Density of states near the Fermi level of CoNiSi2 (Pmn2_1) as a function of thickness of a film with (100) faces

The thickness of a film with (100) faces is varied until the density of states near the Fermi level of CoNiSi2 (Pmn2_1) equals 0.61 states/eV per atom to within 0.01 states/eV per atom. Each run is a calculation with vdW-DF-C09 in SIESTA. The geometries were taken from an earlier relaxation carried out with PBE. Calculations are available only at the following settings: 4.8, 6.3, 7.9 and 9.5 Å.

Starting at 6.3 Å, the value obtained is 0.52 states/eV per atom. Being below the target, this result calls for a second run to show the direction of change. At 9.5 Å, the value is 0.43 states/eV per atom. The direction of the last step was wrong. A run at 4.8 Å, on the opposite side, yields 0.61 states/eV per atom. This result is within the tolerance, and the search ends after three runs.